Finding the biaxial strain in the (001) plane that gives MgAl2O4 (spinel) a chosen density

At which biaxial strain in the (001) plane does the density of MgAl2O4 (spinel) come to 3.76 g/cm³, within 0.01 g/cm³? We determine this with PET-OMAD-S+D3(BJ) in UPET 0.3.1. The available settings are -4.5, -3, -1.5 and 0 %, and no others.

At 0 %, the first run yields 3.60 g/cm³. So far the result is too low, and stretching a crystal usually lowers its density. The search therefore continues with −1.5 % and obtains 3.65 g/cm³.

From a linear estimate through the last two runs, the target lies at about −4.8 %. The closest setting we can use is −4.5 %, which gives 3.76 g/cm³. With this value inside the tolerance, no further run is needed.